# Tuning the in-plane stress of Ba3SrTa2O9 (P-3m1) by biaxial strain in the (11-20) plane

I sought the biaxial strain in the (11-20) plane at which the in-plane stress of Ba3SrTa2O9 (P-3m1) comes to -1.4 GPa with a tolerance of 0.3 GPa, running PBEsol calculations in the unnamed plane-wave code at several settings. Calculations are available only at the following settings: -1.6, -0.8, +0.8 and +1.6 %.

A first calculation at +0.8 % yields 1.4 GPa. It is known that more stretching needs more tensile stress. With the current value too high, this points me towards -0.8 %, where the result is -1.5 GPa. This lies within the tolerance of the target, so I end the search here, after two runs. An interpolation between the runs puts the setting for exactly -1.4 GPa at roughly -0.745 %.